## Tuning the volume per atom of HgS (zinc blende) by share of Hg replaced by Cd

This brief looks for the share of Hg replaced by Cd at which HgS (zinc blende) has a volume per atom of 25.054 Å³, to within 0.030 Å³. The calculations use PBEsol and are run with VASP 6.6.1. For reference, the available settings are 0, 25, 50, 75 and 100 %, and no others.

Starting at 0 %, the calculation gives 25.527 Å³. A value above the target at the outermost setting leaves settings on one side only. The next, 25 %, yields 25.347 Å³. From the last two runs, a linear estimate gives roughly 66 %. The next run is at 75 %, the nearest available setting, with a result of 24.983 Å³. The target lies between the results at 25 % and 75 %, so the next run is at 50 %, between the two. It gives 25.155 Å³. The search ends without a match. The target of 25.054 Å³ lies between the results for 50 % and 75 %, two neighbouring settings, but neither is within the tolerance. The closest is 75 %, with 24.983 Å³. A straight line between the two results reaches the target at about 65 %.